To identify which of 10 crystals of space group R3 has an elastic constant C12 of 176.0 GPa within 5.0 GPa, we calculate the candidates one at a time with r2SCAN in the unnamed plane-wave code. The following table gives the formation energy of each candidate as obtained in earlier calculations.

```
candidate,formation energy (eV/atom)
MgZnSi2O6,-2.67
MgZnGe2O6,-2.05
ScAl2GaO6,-3.10
ScAlGaInO6,-2.70
MgZnSn2O6,-2.02
TaNbAg2O6,-2.15
Si13Ge,0.00
Si13C,0.05
Cd6Se5S,-0.77
ScGa3O6,-2.49
```

The choice follows a trend from earlier results for crystals of space group R3: those with a higher formation energy mostly show a lower elastic constant C12.

1. The search begins with TaNbAg2O6, which yields 131.2 GPa.
2. Since the result is too low, the next candidate has a lower formation energy. For ScAl2GaO6 (-3.10 eV/atom), we obtain 173.9 GPa.

This crystal meets the requirement, and no further candidates need checking.